## Tuning the volume per atom of Sr2ZrTiO6 (I4/m) by biaxial strain in the (100) plane

The aim is to find the biaxial strain in the (100) plane at which the volume per atom of Sr2ZrTiO6 (I4/m) reaches 13.13 Å³, within 0.02 Å³. Calculations with PET-MAD-S 1.6 in UPET 0.3.1 answer this. Runs were possible only at the settings -0.75, 0, +0.75 and +1.5 %.

The first run, at 0 %, gives 12.88 Å³. The value obtained so far is too low. Since stretching a crystal usually gives it more volume, the search moves to +0.75 %. This run gives 13.01 Å³. A straight line through the last two runs reaches the target at about +1.44 %. The nearest available setting is +1.5 %. It gives 13.13 Å³. The tolerance is met, and the search stops after three runs.